## Searching crystals that contain vanadium for a target formation energy

This memo tracks a search through 15 crystals that contain vanadium for a formation energy of −0.47 eV/atom, within 0.04 eV/atom. Each candidate is run separately with MACE-MPA-0 in MACE 0.3.16. We already have the mean nearest-neighbour distance of every candidate from earlier calculations. The table sums it up.

| candidate | mean nearest-neighbour distance (Å) |
|---|---|
| V6Zn2SeC (P4/mmm) | 2.204 |
| ZrTiV2Co4Si4 (Pm) | 2.374 |
| Hf2TiVSi4 (Pmmm) | 2.582 |
| VWGe4 (P4/mmm) | 2.676 |
| TiVSiC (R3m) | 2.199 |
| ZrV2N3 (C2/m) | 2.028 |
| TaVCN (R3m) | 2.111 |
| VW2Si5Ge (Cm) | 2.578 |
| TaV2N3 (P-6m2) | 2.112 |
| HfVCoSi2 (I-4m2) | 2.442 |
| VMoSe2 (P-3m1) | 2.537 |
| VPdPt2Si2Ge2 (Pm) | 2.477 |
| Ta2VWC2 (P3m1) | 2.132 |
| TaVRuW (F-43m) | 2.713 |
| TiVSi2 (Pmm2) | 2.547 |

Within crystals that contain vanadium, the formation energy is mostly higher when the mean nearest-neighbour distance is larger, based on earlier results. We lean on that here.

Starting with ZrV2N3, we get a formation energy of −1.24 eV/atom. Below target, so on to VPdPt2Si2Ge2, where the mean nearest-neighbour distance is larger (2.477 Å). It gives −0.45 eV/atom. So this is the one, and the search ends here.